I searched for the biaxial strain in the (001) plane that gave Ti4VCN4 (Immm) a density of 5.540 g/cm³ within 0.010 g/cm³, calculating each setting with PBEsol in Quantum ESPRESSO. I was limited to runs at -1.6, -0.8, 0, +0.8 and +1.6 %, so no intermediate settings were tried.

At 0 %, the first result was 5.597 g/cm³. The result so far was too high, and stretching a crystal usually lowers its density. That pointed to +0.8 % as the next setting, which gave 5.535 g/cm³. That matched the target of 5.540 g/cm³ within the tolerance, so I stopped. Interpolating between the runs, exactly 5.540 g/cm³ would have been reached at about +0.735 %.